Density of Al4GaSb5 (Imm2) as a function of biaxial strain in the (010) plane, and where it meets the target

The task was to find, by calculation with PET-OMAD-S in UPET 0.3.1, the biaxial strain in the (010) plane at which Al4GaSb5 (Imm2) has a density of 4.59 g/cm³ within 0.01 g/cm³. Keep in mind that we can run it at -2.25, -1.5, -0.75 and 0 %, and at no other setting.

Starting at 0 %, the result was 4.50 g/cm³. Up to now the value is too low. It is known that stretching a crystal usually lowers its density. Following that, the search moves on to −1.5 %, where the result is 4.59 g/cm³. This result is close enough to 4.59 g/cm³, so no further runs are needed. The search took two runs in total.